To find a crystal among 10 crystals that contain zirconium whose mean nearest-neighbour distance equals 2.03 Å within 0.03 Å, we calculated the mean nearest-neighbour distance candidate by candidate using MACE-MPA-0 in MACE.

The table below gives the known mean atomic mass for every candidate.

```
candidate            mean atomic mass (u)
Zr2HfTiSi8 (Amm2)                      53
PbZrO3 (Cmcm)                          69
Zr3GeO8 (C2/m)                         40
ZrHfSi2O8 (C222)                       38
ZrTiGe2O6 (Amm2)                       38
Zr4Sb4C (I4/mmm)                       96
Zr2TiTaSi8 (Cm)                        53
Ba2Zr3PbO9 (P4/mmm)                    60
Ca4Zr3HfS12 (Pm)                       50
BaZrAl4Si4 (P2/m)                      45
```

Among crystals that contain zirconium, earlier results indicate that a higher mean atomic mass is mostly accompanied by a larger mean nearest-neighbour distance. This relation was used to select the next candidate. The first candidate, Zr2HfTiSi8, gives a mean nearest-neighbour distance of 2.55 Å. The value exceeds the target, and we therefore selected ZrHfSi2O8, whose mean atomic mass of 38 u is lower. Its calculation gives 1.85 Å. A straight line through the last two results puts the target at a mean atomic mass of about 42 u. Of the candidates left, Zr3GeO8 comes nearest, with 40 u. It gives 2.01 Å. Its value matches the target of 2.03 Å within the tolerance, so this is the crystal that was sought.